Calculations with PBEsol (VASP 6.6.1) were used to establish which pressure brings the maximum zone-centre phonon frequency without LO shift of ZnS (zinc blende) to 288.6 cm⁻¹, with a tolerance of 1.0 cm⁻¹. At 0, 1.5, 3 and 4.5 GPa, and at no other setting, runs could be performed.

At 0 GPa, the initial value is 280.5 cm⁻¹. At the outermost setting the value already fell short of the target, which leaves settings on one side only. Of these, 3 GPa is run next, with a result of 297.0 cm⁻¹. A straight line through the last two runs reaches the target at about 1.5 GPa. The nearest available setting is 1.5 GPa, which gives 289.1 cm⁻¹. This lies within the tolerance, so the search ends here.